# A survey of crystals of space group P4/mmm for a chosen transverse speed of sound

We search among 11 crystals of space group P4/mmm for one whose transverse speed of sound equals 3.268 km/s to within 0.050 km/s. Each candidate is calculated in turn, using SevenNet-l3i5+D3(BJ) in SevenNet. From earlier calculations, we know the volume per atom of each candidate. The values are collected in the table below.

| candidate | volume per atom (Å³) |
|---|---|
| NaYSn2O6 | 13.0 |
| BaCaSn2O6 | 13.8 |
| Ca2TiSiO6 | 10.4 |
| LaAl2BiO6 | 10.8 |
| NaLaSn2O6 | 13.4 |
| CsRbCl2 | 33.1 |
| LaLuAl2O6 | 10.3 |
| Sr2NbAlO6 | 12.3 |
| Ba2ZrSnO6 | 14.8 |
| KNaTa2O6 | 12.7 |
| TaAlPb2O6 | 12.4 |

For crystals of space group P4/mmm, earlier results suggest that the volume per atom and the transverse speed of sound tend to move in opposite directions: a larger volume per atom mostly comes with a lower transverse speed of sound. This guides the choice of candidates.

For the first candidate, Sr2NbAlO6, the transverse speed of sound is found to be 4.342 km/s.

Being above the target, the result points toward a larger volume per atom, so we calculate Ba2ZrSnO6 (14.8 Å³) and find 3.778 km/s.

Because the last value is too high, the next candidate should have a larger volume per atom. CsRbCl2, at 33.1 Å³, is chosen and yields 1.700 km/s.

The results gathered so far, read alongside the rule that steered the search, point to a volume per atom somewhere between 14.8 Å³ and 33.1 Å³ for the crystal we are looking for. None of the remaining candidates lies in that range, so the search stops here. Of all the crystals computed, Ba2ZrSnO6 came nearest, at 3.778 km/s.